The task is to find, among 12 crystals of two elements, one whose minimum direct gap is 2.190 eV within 0.200 eV. The minimum direct gap comes from r2SCAN+D3(BJ) calculations in VASP 6.6.1, run for one candidate at a time. The crystal structures were relaxed with PBE beforehand, and these calculations use those geometries. The table below gives the known mean atomic mass of each candidate.

```
candidate     structure  mean atomic mass (u)
SnO2             P3_121                    50
Li2Te      antifluorite                    47
SiC            wurtzite                    20
In2O3              Pnma                    56
Li3As            P6/mmm                    24
SiO2           P4_12_12                    20
AlAs           wurtzite                    51
SnC         zinc blende                    65
SnO2             P6_222                    50
GeO2              I-4m2                    35
La2O3             P-3m1                    65
SnSe2            P6_222                    92
```

For crystals of two elements, earlier results link a higher mean atomic mass to a smaller minimum direct gap in most cases. This is used to pick the next candidate. The first candidate is GeO2, with a minimum direct gap of 4.247 eV. The result is above the target, so I moved to a crystal with a higher mean atomic mass, namely In2O3 at 56 u. It gives 0.528 eV. From the last two results, the linear estimate is a mean atomic mass of about 47 u. Among those left, Li2Te is nearest with 47 u. It gives 3.805 eV. The straight line through the two most recent results crosses the target at a mean atomic mass of about 51 u. AlAs, at 51 u, is the closest candidate left and gives 2.172 eV. With this result inside the tolerance, the search is complete after four runs.